The transverse speed of sound of crystals of space group Cmm2: locating a chosen value

One at a time, 11 crystals of space group Cmm2 are calculated with SevenNet-0 in SevenNet until one shows a transverse speed of sound of 1.526 km/s, within 0.090 km/s. The mean nearest-neighbour distance of each candidate is known from earlier calculations and is listed below.

| candidate | mean nearest-neighbour distance (Å) |
|---|---|
| Hf2TaVO8 | 2.02 |
| HfTi2Pb3O9 | 2.04 |
| Be3CdTe2S2 | 2.30 |
| CuSn2O3 | 2.05 |
| HfTi2NbO8 | 2.00 |
| SiGeSn2O8 | 1.89 |
| TiIr2RuO8 | 1.97 |
| Mg3CdTe2S2 | 2.59 |
| TaVRu2O8 | 1.97 |
| ZnCd3Te2Se2 | 2.64 |
| TaVIr2O8 | 1.98 |

The choice is guided by earlier results for crystals of space group Cmm2: in these, a larger mean nearest-neighbour distance mostly comes with a lower transverse speed of sound.

The search starts with TaVIr2O8, which gives 2.534 km/s. That is too high, so a crystal with a larger mean nearest-neighbour distance comes next: Be3CdTe2S2, whose mean nearest-neighbour distance is 2.30 Å. It gives 2.182 km/s. Since the result is too high, the next candidate has a larger mean nearest-neighbour distance. This is Mg3CdTe2S2, at 2.59 Å, and it gives 1.938 km/s. Too high a result calls for a larger mean nearest-neighbour distance, and ZnCd3Te2Se2, with 2.64 Å, gives 1.510 km/s. Since this is within the tolerance of the target value, this crystal is the one that was looked for, found after four runs.